**Screening crystals that contain selenium for a chosen minimum direct gap**

We now ask which of 15 crystals that contain selenium has a minimum direct gap of 0.218 eV, within 0.020 eV, calculating the minimum direct gap for one candidate at a time with LDA in FLEUR. The crystal structures used here had been relaxed beforehand with r2SCAN+rVV10.

The mean atomic mass of each candidate is known beforehand and is listed below.

| candidate | structure | mean atomic mass (u) |
|---|---|---|
| Ge4TeSe2S | Pm | 76 |
| Ge2SeS | Amm2 | 64 |
| Ge3PbSe4 | Pm | 93 |
| GeSe | Pnma | 76 |
| Pb4Se3S | Pmm2 | 137 |
| Ge4Te2SeS | Pm | 82 |
| PbSe | Cmcm | 143 |
| SnPbSe2 | Amm2 | 121 |
| Pb2TeSe | Pmn2_1 | 155 |
| As2Te2Se | R-3m | 97 |
| Ge2Bi2Se5 | P-3m1 | 106 |
| Pb4Te2SeS | Pm | 149 |
| Ge4Se3S | Pm | 70 |
| Pb4Se3S | P4/mmm | 137 |
| Sb2TeSe2 | R3m | 106 |

Earlier results for crystals that contain selenium show that those with a higher mean atomic mass mostly have a smaller minimum direct gap, and this guides our choice among the candidates. For the first candidate, Ge2SeS, the minimum direct gap comes to 0.710 eV. This is too high, so a crystal with a higher mean atomic mass is chosen next: Pb4Se3S (Pmm2), with a mean atomic mass of 137 u. It gives 0.208 eV. This crystal thus meets the target of 0.218 eV within the tolerance, and the search is complete after two runs.